Which biaxial strain in the (0001) plane gives Sn2SeS3 (R-3m) a minimum direct gap of 0.986 eV, within 0.007 eV? We address this with SCAN+rVV10 calculations in VASP. Calculations are available only at -2.4, -1.2, 0, +1.2 and +2.4 %.

The first run, at −2.4 %, gives 1.015 eV. At the edge of the available range, the first setting gives a value above the target. The search is thus restricted to one side. Setting −1.2 % is tried next and yields 0.998 eV. Fitting a straight line to the last two points gives roughly −0.4 %. The nearest setting we can use is 0 %. It returns 0.965 eV. Settings −1.2 % and 0 % are adjacent, and their results enclose the target of 0.986 eV. Neither is within the tolerance. The search therefore ends without a match. The nearest result is 0.998 eV, obtained with −1.2 %. Interpolation suggests about −0.8 %.